At which biaxial strain in the (001) plane does the density of VPt2Si3 (Pmc2_1) reach 10.52 g/cm³, within 0.03 g/cm³? Calculations with r2SCAN in VASP answer this. Only the settings -2.4, -1.2, 0, +1.2 and +2.4 % are available for runs.

A first run at +2.4 % gives 9.84 g/cm³.

The current result is too low. Because stretching a crystal usually lowers its density, the search turned to 0 %, which gave 10.17 g/cm³.

A straight line through the last two runs reaches the target at about -2.5 %. The nearest available setting is -2.4 %. It gives 10.51 g/cm³.

This matches the target within the tolerance, so the search ends after three runs.